At which strain along [11-20] under uniaxial stress does the uniaxial stress of Ru (hcp) reach -7.53 GPa, within 0.70 GPa? Calculations with LAK in VASP 6.6.1 answer this. The available settings are limited to -1.5, -0.75, +0.75 and +1.5 %.

The search starts at +1.5 %. The result is 6.39 GPa. So far the value is too high. It is known that more stretching needs more tensile stress. This points to +0.75 % as the next setting. The result is 3.31 GPa. A linear estimate from the last two runs puts the target at about -1.89 %. The closest setting on offer is -1.5 %. It gives -7.44 GPa. This matches the target of -7.53 GPa within the tolerance. The search stops here.

The following table gives all runs in sequence.

| strain (%) | uniaxial stress (GPa) |
|---|---|
| 1.5 | 6.39 |
| 0.75 | 3.31 |
| -1.5 | -7.44 |